# A search among crystals of space group Imm2 for a chosen minimum direct gap

The question was which of 13 crystals of space group Imm2 had a minimum direct gap of 2.0 eV, within 0.1 eV. The minimum direct gap was calculated with mBJ in VASP 6.6.1, one candidate at a time. Relaxation of the crystal structures had been carried out earlier, with r2SCAN. For every candidate, the mean atomic mass had been known beforehand. The values are given below.

| candidate | mean atomic mass (u) |
|---|---|
| SiGe2SnO8 | 35.00 |
| In3Sb2As | 110.48 |
| Ga2InAs3 | 79.84 |
| GaSbTeS2 | 76.64 |
| SiGe5 | 65.21 |
| GaIn2Sb3 | 110.77 |
| ZnCd2SeS2 | 72.22 |
| GaIn2As3 | 87.35 |
| In4AgAu3O8 | 80.38 |
| AlGa2SbAs2 | 73.01 |
| Ga2InSb3 | 103.26 |
| Mg2Zn3O5 | 32.47 |
| Ti2SiGeO8 | 27.04 |

In choosing among the candidates, use was made of earlier results for crystals of space group Imm2: those with a higher mean atomic mass had mostly shown a smaller minimum direct gap.

The first crystal calculated was GaIn2Sb3. Its minimum direct gap came out at 0.4 eV.

Since the result was too low, the search moved to ZnCd2SeS2, a crystal with a lower mean atomic mass of 72.22 u. Its value was 2.6 eV.

A linear estimate from the last two results placed the target near a mean atomic mass of 82.73 u. The closest remaining candidate was In4AgAu3O8, with 80.38 u, which gave 0.7 eV.

A straight line through the two most recent results met the target at a mean atomic mass of about 74.80 u. Since AlGa2SbAs2 came nearest with 73.01 u, it was taken next and gave 1.3 eV.

At this stage the search was ended, having found no crystal that met the requirement. The guiding rule, applied to the results so far, called for a mean atomic mass between 72.22 u and 73.01 u. The untried candidates were examined and none lay within those bounds. ZnCd2SeS2 had given the nearest result, with 2.6 eV.